Selecting from crystals of three elements by maximum zone-centre phonon frequency without LO shift

We look among 11 crystals of three elements for one with a maximum zone-centre phonon frequency without LO shift of 873.0 cm⁻¹, within 20.0 cm⁻¹. The candidates are calculated one after the other with MACE-MPA-0, using MACE 0.3.16.

The following table shows the volume per atom of the candidates, as found in earlier calculations.

| candidate | volume per atom (Å³) |
|---|---|
| Zr3Hf4Mn (Pmm2) | 21.66 |
| InPbI3 (Cmcm) | 43.33 |
| Si7GeC8 (P3m1) | 10.79 |
| ZrTiGe (P-62m) | 17.99 |
| Li6I3N (P-3m1) | 20.39 |
| HfTiGe2 (Pmma) | 17.56 |
| ZrTaAl4 (Imma) | 17.01 |
| NbAl2Ir (I-4m2) | 15.46 |
| FeCo2Pt3 (Pmmm) | 13.71 |
| Al3Sb2As (P3m1) | 27.56 |
| Mn3CdSe4 (P3m1) | 27.51 |

Among crystals of three elements, a larger volume per atom has mostly gone together with a lower maximum zone-centre phonon frequency without LO shift in earlier results, and this is used to choose among the candidates. First, Al3Sb2As is calculated, giving 322.7 cm⁻¹. The result is below the target. We therefore move to a smaller volume per atom and take Si7GeC8 (10.79 Å³), which gives 867.1 cm⁻¹. The result fits the target, so this is the crystal in question. In all, two runs were made.